Screening crystals of space group Cm that contain nitrogen for a wanted formation energy

Using LDA in CP2K, we calculate the formation energy of 14 crystals of space group Cm that contain nitrogen one by one until one comes within 0.0400 eV/atom of -0.9318 eV/atom.

For each candidate the mean atomic mass is already available:

```
candidate    mean atomic mass (u)
Al2In4AsPN4                 56.26
Ga4AsN3                     49.48
Ga7As2P3N2                  54.20
YAl3In2N6                   40.29
ScGaInN3                    45.25
ScGa2BN4                    31.41
Al3GaIn2N6                  38.70
AlGa3B2N6                   28.48
ScAlIn2N4                   44.70
ScAlInN3                    38.13
Ga5InSb3N3                  72.56
GaAlN2                      31.18
Al3In2BN6                   33.79
GaInN2                      53.14
```

Among crystals of space group Cm that contain nitrogen, a higher mean atomic mass has mostly gone together with a higher formation energy in earlier results, which helps guide the choice here.

First up is Ga7As2P3N2, with a formation energy of -0.3397 eV/atom. To bring the value down, we choose a crystal with a lower mean atomic mass, namely Al3In2BN6 (33.79 u). The result is -0.9972 eV/atom. From the last two results, a straight line suggests a mean atomic mass of about 35.82 u. Among the remaining crystals, ScAlInN3 with 38.13 u is closest. It gives -1.3290 eV/atom. ScAlInN3 does not follow the rule of thumb: its result moved away from the target. So the mean atomic mass is not everything, and we continue. To bring the value up, we choose a crystal with a higher mean atomic mass, namely GaInN2 (53.14 u). The result is -0.4520 eV/atom. A linear estimate from the last two results points to a mean atomic mass of roughly 44.93 u. The closest remaining candidate is ScAlIn2N4, at 44.70 u, which gives -0.9809 eV/atom. A straight line through the last two results puts the target at a mean atomic mass of about 45.48 u. Of the candidates left, ScGaInN3 comes nearest (45.25 u), and it gives -0.9642 eV/atom. This is close enough to the target of -0.9318 eV/atom, so the search ends with this crystal after six runs.